## Finding the share of Zr replaced by Hf that gives ZrO2 (P4_2/nmc) the wanted mean nearest-neighbour distance

So here's the problem: for ZrO2 (P4_2/nmc), what share of Zr replaced by Hf gives a mean nearest-neighbour distance of 2.0673 Å, to within 0.0007 Å? We'll work it out with r2SCAN calculations in the unnamed code. The set of possible runs is limited to 0, 25, 50, 75 and 100 %.

Starting at 50 %, the result is 2.0609 Å. That's under the target, and a single run doesn't show the direction. So we try 100 %, and that gives 2.0591 Å. That moved us the wrong way, so we try 25 %, on the other side, and get 2.0675 Å. That is within the tolerance, so the search ends here, after three runs.